# Matching a target volume per atom within crystals of space group C2 that contain molybdenum

We screen 9 crystals of space group C2 that contain molybdenum for a volume per atom of 15.279 Å³, allowing 0.200 Å³, with sequential PBEsol calculations in Quantum ESPRESSO 7.5. The table below lists the mean atomic mass, which we know in advance for all candidates.

```
candidate    mean atomic mass (u)
W2MoSi3Ge3                   85.1
Hf3Ti3Mo2N4                  77.2
Hf5TiMo2N4                   99.0
NbMoCN                       53.7
TiMoSi2Ge2                   57.5
W3Mo5                       128.9
W2MoSiGe5                    95.0
TaAl2W3Mo2                  122.3
Ta2W2MoN5                    89.6
```

Among crystals of space group C2 that contain molybdenum, earlier results indicate that the mean atomic mass and the volume per atom mostly rise together, with a higher mean atomic mass pointing to a larger volume per atom. This guides the search. Hf3Ti3Mo2N4 comes first, with a calculated volume per atom of 13.380 Å³. A higher mean atomic mass should raise the result, so we calculate W2MoSiGe5, with 95.0 u, and find 14.645 Å³. A linear estimate from the last two results places the target near a mean atomic mass of 103.9 u. The nearest remaining candidate, Hf5TiMo2N4 with 99.0 u, yields 14.042 Å³. The result for Hf5TiMo2N4 moves away from the target, against the rule of thumb, so the mean atomic mass is not all that counts. We continue the search. Since the result is too low, the next candidate has a higher mean atomic mass. TaAl2W3Mo2 (122.3 u) gives 15.343 Å³. This makes it the crystal sought, and the search stops here.